The question here is at which biaxial strain in the (11-20) plane the minimum direct gap of MgSiO3 (R-3) reaches 8.7 eV, to within 0.1 eV. We answer it with TASK calculations in VASP. Structures were not relaxed in these runs but taken from a prior relaxation with HSE06. The set of possible runs is fixed: -3, -1.5, 0, +1.5 and +3 %.

A first calculation at 0 % yields 9.0 eV.

This is above the target. With only one point, the direction is not yet clear, so we try +3 % next, which gives 8.3 eV.

A straight line through the last two runs reaches the target at about +1.3 %. The nearest available setting is +1.5 %, which gives 8.7 eV.

The result lies within the tolerance, which ends the search after three runs.

All of the runs above are collected in the following table, in the order in which they were made.

| strain (%) | minimum direct gap (eV) |
|---|---|
| 0 | 9.0 |
| 3 | 8.3 |
| 1.5 | 8.7 |